Our question concerns WS2 (single layer): for which biaxial strain in its plane is its electron affinity equal to 4.383 eV, within a tolerance of 0.040 eV? We answer it by calculation, using Quantum ESPRESSO 7.5 with HSE06. It should be mentioned that the crystal structures were taken from an earlier relaxation with PBE. In the present case, a calculation can be run at -2, -1, 0, +1 and +2 % only.

To begin with, we try 0 %, and the result is 3.977 eV. This is too low. Since a single run does not tell us in which direction to go, we make a second run at −2 %, which gives 3.655 eV.

The last two runs define a straight line, which crosses the target at approximately +2.5 %. At the nearest available setting, +2 %, we obtain 4.361 eV. The value agrees with the target of 4.383 eV within the tolerance, which concludes the search after three runs.